We seek the biaxial strain in the (010) plane at which KInP2S7 (C2) has a volume per atom of 27.511 Å³ (tolerance 0.100 Å³). The volume per atom is calculated with MACE-MPA-0, using MACE. The runs are restricted to -3, -1.5, 0, +1.5 and +3 %, and no other settings are available.

We start at −1.5 % and obtain 25.987 Å³. The current result is too low. Given that stretching a crystal usually gives it more volume, 0 % is the sensible next choice, and it yields 26.486 Å³. A straight line through the two latest results meets the target near +3.1 %, so the next run is at +3 %: 27.512 Å³. The result agrees with the target of 27.511 Å³ within the tolerance, so no further runs are needed.